## Screening of point defects in crystals that contain selenium for a target change in volume per atom

Which of 14 point defects in crystals that contain selenium has a change in volume per atom of 0.57 %, within 0.10 %? The change in volume per atom is calculated with PBE+D3(BJ) in VASP 6.6.1, one candidate at a time.

For each candidate, the distance to the site's neighbours from earlier calculations is given in the table below.

<table>
<tr><th>candidate</th><th>crystal structure</th><th>defect</th><th>mean distance to neighbours (Å)</th></tr>
<tr><td>GaIn3Te2Se2</td><td>P3m1</td><td>Sb-doped, cell of 32 atoms</td><td>2.8010</td></tr>
<tr><td>SnSeS</td><td>P3m1</td><td>25% Sb</td><td>2.7565</td></tr>
<tr><td>Se</td><td>P3_121</td><td>5.56% Cl</td><td>2.6332</td></tr>
<tr><td>W2SeS3</td><td>P3m1</td><td>5.56% Cl</td><td>2.5007</td></tr>
<tr><td>ZrSeS</td><td>P3m1</td><td>Bi-doped, cell of 27 atoms</td><td>3.0736</td></tr>
<tr><td>TiSn2Se5S</td><td>P3m1</td><td>Sb-doped, cell of 36 atoms</td><td>3.0068</td></tr>
<tr><td>ScVSe2S2</td><td>P3m1</td><td>Br-doped, cell of 24 atoms</td><td>2.5795</td></tr>
<tr><td>ZrGeSeS3</td><td>P3m1</td><td>8.33% P</td><td>2.5452</td></tr>
<tr><td>Hf3Se2S4</td><td>P-3m1</td><td>Sb-doped, cell of 36 atoms</td><td>2.9339</td></tr>
<tr><td>Mo2TeSe3</td><td>Pmm2</td><td>8.33% As</td><td>2.5367</td></tr>
<tr><td>Li3LaSeC</td><td>P3m1</td><td>As-doped, cell of 24 atoms</td><td>2.5784</td></tr>
<tr><td>NbInTe2Se2</td><td>P2/m</td><td>S-doped, cell of 24 atoms</td><td>2.5741</td></tr>
<tr><td>TaWMo2Se8</td><td>P3m1</td><td>Br-doped, cell of 36 atoms</td><td>2.6377</td></tr>
<tr><td>TaWSe4</td><td>P-6m2</td><td>Sc-doped, cell of 24 atoms</td><td>2.6347</td></tr>
</table>

The choice is guided by earlier results for point defects in crystals that contain selenium, in which the change in volume per atom is mostly larger where the distance to the site's neighbours is larger.

1. For Sb-doped Hf3Se2S4, the first candidate, a change in volume per atom of 0.43 % is calculated.
2. As the value lies below the target, Sb-doped TiSn2Se5S is selected, having a larger distance to the site's neighbours of 3.0068 Å. It gives 0.27 %.
3. The result for Sb-doped TiSn2Se5S moved away from the target, contrary to the rule of thumb, so the distance to the site's neighbours is evidently not the only factor. The search is continued. As the value lies below the target, Bi-doped ZrSeS is selected, having a larger distance to the site's neighbours of 3.0736 Å. It gives 0.54 %.

The crystal looked for is thus identified, its result matching the target of 0.57 %.